## Adjusting the strain along [001] under uniaxial stress to reach a target mean nearest-neighbour distance in Sr3Ru2O7 (I4/mmm)

Our goal is a mean nearest-neighbour distance of 2.080 Å for Sr3Ru2O7 (I4/mmm), within 0.001 Å, and the setting we can change is the strain along [001] under uniaxial stress. We find it by running PBEsol calculations in VASP. Only the following settings are open to us for calculations: -3.6, -2.4, -1.2 and 0 %. Any answer must come from one of these.

As a starting point we choose 0 %, and the calculation gives 2.107 Å.
At this point the result is too high. Here a basic fact helps us: stretching a crystal usually moves its atoms apart. Following it, we choose -2.4 % for the next run and obtain 2.092 Å.
A straight line through the last two runs reaches the target at about -4.3 %. The nearest setting available is -3.6 %, and it gives 2.080 Å.
That result lies within the tolerance, and we can stop here. The search took three runs.